## Which of the crystals that contain phosphorus meets an effective hole mass target

One candidate at a time, the effective hole mass is calculated with LAK in VASP until one of 12 crystals that contain phosphorus gives 0.22 mₑ within 0.01 mₑ. Before these calculations, each structure was relaxed with PBE.

Known band gap per candidate, taken from previous calculations:

```
candidate	band gap (eV)
Al3In3Sb2AsP3 (P31m)	0.520
Al5AsP4 (R3m)	2.034
Al4In4P7N (Cm)	0.518
AlGaInP3 (P3m1)	1.843
CaIn2AsP (P6_3mc)	0.814
Al3Ga3AsP5 (Pmm2)	2.108
Al4SbAs2P (Cm)	1.513
Al5SbAs3P (R3m)	1.071
InAgPCl (P3m1)	1.524
Al3Ga2AsP4 (R3m)	1.867
Al3As2P (Imm2)	2.186
Ga4In2As3P3 (P3m1)	0.381
```

Earlier results for crystals that contain phosphorus show that a larger band gap mostly goes with a larger effective hole mass. This guides the choice of the next candidate.

The first candidate, Al3As2P, gives 0.32 mₑ. A smaller band gap should lower the result. Candidate Al5SbAs3P (1.071 eV) gives 0.30 mₑ. The result is too high. The next candidate is Ga4In2As3P3, with a smaller band gap of 0.381 eV. It gives 0.23 mₑ. That matches the target within tolerance. The search ends with this crystal.